We search among 15 crystals that contain sulfur for one with a Debye temperature of 192 K within 4 K, computing one candidate at a time with PET-OMat-S in UPET.

The candidates and their known mean atomic mass are:

\begin{tabular}{lrr}
\hline
candidate & structure & mean atomic mass (u) \\
\hline
CuAg2HgAs2S6 & P1 & 68.51 \\
ZnCuS2 & C2/m & 48.26 \\
Pb7Se3S4 & R3m & 129.68 \\
Pb6Te2SeS3 & P2/m & 139.46 \\
NiS & P4\_2/mmc & 45.38 \\
Zn4TeSeS2 & P3m1 & 66.53 \\
MgZnCd2Te3S & P1 & 91.17 \\
CdSnPbS3 & P3m1 & 89.08 \\
Ge4TeSe2S5 & Cm & 61.36 \\
Fe2SbAsS2 & P2\_1 & 62.08 \\
CdS & wurtzite & 72.23 \\
MnCu3Se2S2 & Cmm2 & 58.45 \\
ZrWSn2Se4S4 & C2/m & 79.72 \\
In2NiS4 & spinel & 59.51 \\
MnPtS2 & C2/m & 78.53 \\
\hline
\end{tabular}

Among crystals that contain sulfur, a higher mean atomic mass has mostly gone together with a lower Debye temperature in earlier results, and the search makes use of this.

We start with Zn4TeSeS2. The calculation gives 274 K.

Since the result is too high, we go to a higher mean atomic mass: MgZnCd2Te3S, at 91.17 u, gives 193 K.

The value meets the target of 192 K within the tolerance, so this crystal is the one we want.